# Identifying, among crystals that contain germanium, a crystal with the required minimum direct gap

Among 15 crystals that contain germanium, we seek one whose minimum direct gap is 2.059 eV within 0.100 eV, calculating candidates one by one with LDA in GPAW.

The table below lists the mean nearest-neighbour distance of each candidate, taken from calculations carried out previously.

```
candidate    structure  mean nearest-neighbour distance (Å)
YNbSiGeS8        I-4m2                                 2.24
GeSnO4            Cmmm                                 1.91
HfGeO4           I-4m2                                 1.92
Zr2GeSnO8         Cmm2                                 1.97
TaAlGe2O6        Fm-3m                                 2.03
Si3Ge             P3m1                                 2.35
Si3Ge            P-3m1                                 2.35
GeC        zinc blende                                 1.97
K2WGeF12          Cmmm                                 1.89
SiGe11            P3m1                                 2.42
Si2Ge             P3m1                                 2.36
GeSiC2            P3m1                                 1.91
SiGe9              R3m                                 2.42
Si7Ge            P-4m2                                 2.35
SiGeSn2O8         Cmm2                                 1.86
```

In earlier results for crystals that contain germanium, the mean nearest-neighbour distances and minimum direct gaps have mostly moved in opposite directions, a larger mean nearest-neighbour distance usually meaning a smaller minimum direct gap. The selection follows this pattern.

First in line is Si3Ge (P3m1), with a calculated minimum direct gap of 0.641 eV. This is too low, so a crystal with a smaller mean nearest-neighbour distance is taken next: Zr2GeSnO8, whose mean nearest-neighbour distance is 1.97 Å. It gives 2.589 eV. A linear estimate places the target at a mean nearest-neighbour distance of about 2.07 Å, and the remaining candidate nearest to it is TaAlGe2O6, whose mean nearest-neighbour distance is 2.03 Å. Its result is 2.006 eV. The target of 2.059 eV is matched to within the tolerance, and the search among the crystals stops here.